## Finding the share of S replaced by Te that gives Pb2SeS (Cm) a wanted lattice parameter a

Using r2SCAN in VASP 6.6.1, the lattice parameter a of Pb2SeS (Cm) is calculated at several values of the share of S replaced by Te until it comes to 16.993 Å, within 0.030 Å. Possible runs are restricted to the settings 0, 33.3, 66.7 and 100 %.

We start at 100 % and obtain 17.595 Å. Next run: 66.7 %, which gives 17.445 Å. It was chosen because the first run used a setting at one end of the range and gave too high a value, so all remaining candidates lie on one side. That moved toward the target without reaching it. Going further, to 33.3 %, gives 17.252 Å.

Not far enough yet. The next setting, 0 %, lies further in the same direction and gives 16.973 Å. With this, the target 16.993 Å is met within the tolerance. The search is complete. Exactly 16.993 Å would correspond to about 2.4 %, interpolated between the runs.